## Matching a wanted surface energy across films that contain strontium

Among 10 films that contain strontium, we look for one with a surface energy of 0.29 J/m², to within 0.02 J/m². Candidates are calculated one after another with MACE-MPA-0 in MACE.

From earlier calculations, the candidates have the following mean nearest-neighbour distances:

```
candidate        crystal structure    film  mean nearest-neighbour distance (Å)
Sr2CuO3(010)                  Immm   6.0 Å                               2.1404
SrRuO3(001)                   Pnma   8.4 Å                               2.0673
SrCaSn(010)                   Pnma  10.3 Å                               3.2151
SrIn2SbP(11-20)             P6_3mc   8.8 Å                               2.7670
BaSrHfTiO6(100)                I-4   8.5 Å                               2.0791
SrCaTe2(110)                P4/mmm   9.7 Å                               3.2222
SrNiCuAs2(100)               I-4m2   6.2 Å                               2.5236
SrTa2O6(11-20)               P-31m   7.9 Å                               1.9964
SrCeO3(11-20)                 P3m1   3.9 Å                               2.1617
SrCuPbO3(100)                 Imm2   5.3 Å                               2.1088
```

For films that contain strontium, earlier results link mean nearest-neighbour distance and surface energy: where the mean nearest-neighbour distance is larger, the surface energy is mostly lower. This trend guides the choice. Starting with SrNiCuAs2(100), the surface energy comes out as 0.83 J/m². The value exceeds the target. A crystal with a larger mean nearest-neighbour distance is next, SrCaTe2(110) with 3.2222 Å, and it gives 0.30 J/m². This crystal is the one sought, and the search ends.